### Finding the strain along [010] under uniaxial stress that gives Si5Sn2C (Cmm2) a chosen mean nearest-neighbour distance

My aim was to find the strain along [010] under uniaxial stress for which the mean nearest-neighbour distance of Si5Sn2C (Cmm2) comes to 2.206 Å with an accuracy of 0.001 Å. I did this with r2SCAN in VASP 6.6.1. Runs were possible only at -2.25, -1.5, -0.75 and 0 %, so I had to choose from these values.

My first run, at -1.5 %, gave 2.209 Å.

Because stretching a crystal usually moves its atoms apart, and my value was too high, I tried -2.25 % next and obtained 2.205 Å.

Since this lies within the tolerance, I took it as the final result and stopped.

Between the runs, the value should pass exactly 2.206 Å at about -2.063 %, according to an interpolation.